**Searching films that contain tin for a given ionisation energy**

We search 9 films that contain tin for an ionisation energy of 5.646 eV, within 0.040 eV, calculating one candidate after another with PBEsol in the unnamed plane-wave code. The table shows the band gap of every candidate, taken from earlier calculations.

\begin{tabular}{lrrr}
\hline
candidate & crystal structure & film & band gap (eV) \\
\hline
Cd2SiSnP4(100) & I-4 & 5.8 Å & 0.99 \\
Mg9Zn4Sn2O15(100) & – & 13 Å, Sn at the surface & 0.72 \\
SnSiO4(110) & C222\_1 & 15.4 Å & 2.59 \\
Si3GeSnC3(11-20) & R3m & 6.7 Å & 0.25 \\
Si2Ge3Sn(11-20) & P3m1 & 8.1 Å, H-capped & 1.10 \\
Ca2SnO4(100) & Pbam & 8.6 Å & 1.76 \\
Si2Ge4Sn3C(100) & Imm2 & 4.0 Å & 0.44 \\
Li2SnN2(11-20) & P-3m1 & 9.8 Å & 0.80 \\
GeSn4Te2S3(010) & R3m & 4.2 Å & 1.12 \\
\hline
\end{tabular}

The choice follows a trend seen for films that contain tin. Earlier results show that a larger band gap mostly comes with a higher ionisation energy.

The first calculation, for Mg9Zn4Sn2O15(100), gives an ionisation energy of 5.000 eV.

Too low. We move to a larger band gap and take Si2Ge3Sn(11-20), with 1.10 eV, which gives 4.515 eV.

That run for Si2Ge3Sn(11-20) moved away from the target. Band gap does not settle it by itself, and we carry on. Since that is too low, we choose Ca2SnO4(100), with a larger band gap of 1.76 eV, and obtain 5.631 eV.

This is the crystal we were after, found after three runs.